## Locating a crystal of a given maximum gap near the Fermi level among gallium-doped crystals

Among 12 gallium-doped crystals, we look for a maximum gap near the Fermi level of 1.916 eV, within 0.200 eV, and run r2SCAN in the unnamed plane-wave code on one candidate at a time. Earlier calculations give the distance to the site's neighbours of each candidate, as the table lists.

| candidate | crystal structure | defect | mean distance to neighbours (Å) |
|---|---|---|---|
| ZnCdTeSe | Cm | Ga-doped, cell of 24 atoms | 2.66 |
| Cu2GeO4 | I4_1/amd | Ga-doped, cell of 28 atoms | 1.86 |
| Mg2GeO4 | spinel | Ga-doped, cell of 56 atoms | 1.87 |
| Cd2AsP3 | C2 | Ga-doped, cell of 24 atoms | 2.58 |
| MgGeP2 | Pna2_1 | Ga-doped, cell of 32 atoms | 2.35 |
| In2O3 | R-3c | Ga-doped, cell of 30 atoms | 2.05 |
| ZnGeP2 | I-42d | Ga-doped, cell of 40 atoms | 2.37 |
| Mg3BN3 | P6_3/mmc | Ga-doped, cell of 56 atoms | 1.73 |
| Zn2CdSe3 | P3m1 | Ga-doped, cell of 36 atoms | 2.55 |
| ZrTiP2Cl2 | – | Ga-doped, sheet, cell of 36 atoms | 3.00 |
| ZnSnF6 | R-3 | Ga-doped, cell of 32 atoms | 1.90 |
| LiAlO2 | P4_12_12 | Ga-doped, cell of 32 atoms | 1.84 |

The search draws on earlier results for gallium-doped crystals, in which the maximum gap near the Fermi level is mostly smaller where the distance to the site's neighbours is larger.

Our first calculation, on Ga-doped ZnSnF6, returns 4.657 eV. The result exceeds the target. We therefore pick Ga-doped Cd2AsP3, whose distance to the site's neighbours is larger at 2.58 Å, and obtain 0.611 eV. From a linear estimate, the target lies at a distance to the site's neighbours of about 2.36 Å. Among the candidates left, Ga-doped MgGeP2 is closest with 2.35 Å, giving 1.649 eV. Too low. The next candidate, Ga-doped In2O3, has a smaller distance to the site's neighbours (2.05 Å) and yields 1.854 eV. The search therefore ends with this crystal after four runs.